Target: a mean nearest-neighbour distance of 2.249 Å, within 0.020 Å. Candidates: 13 crystals that contain hafnium. Method: PET-MAD-S 1.6 in UPET 0.3.1, one calculation per candidate.

Here is the mean atomic mass of every candidate, which is known beforehand.

```
candidate	mean atomic mass (u)
Zr3HfC2N2 (Imm2)	63.0
Hf2Nb3N5 (R-3m)	70.6
ZrHf5N6 (P-62m)	89.0
Hf2Ti2NbC5 (Imm2)	60.6
HfMo5CN5 (P3m1)	61.7
ScHf3N4 (Pm-3m)	79.6
HfCu2WO6 (R-3)	58.5
Hf3TaSiC (Aem2)	126.1
HfO2 (Pca2_1)	70.2
HfSi4GeN8 (Pm)	34.0
HfSi2N4 (I-42d)	41.5
Zr2HfNb2N5 (Cm)	61.7
ZrHf3O8 (I-42m)	62.9
```

The choice is guided by a trend seen earlier for crystals that contain hafnium: those with a higher mean atomic mass tend to have a larger mean nearest-neighbour distance. We start with ZrHf3O8. Its mean nearest-neighbour distance comes out at 2.060 Å. The result is below the target. Moving to a higher mean atomic mass, we try ScHf3N4 (79.6 u), which gives 2.260 Å. That is a match, which ends the search after two runs.